The question is which biaxial strain in the (001) plane brings the volume per atom of SrLi2Nb2O7 (I4/mmm) to 12.482 Å³, within 0.010 Å³. Calculations with PET-OMat-S in UPET answer it. The available settings are -1, 0, +1 and +2 %. No others can be run.

Starting at 0 % yields 12.331 Å³. The value so far is too low. It is known that stretching a crystal usually gives it more volume. This points to +2 %. The run there gave 12.487 Å³. This is within the tolerance. The search ends.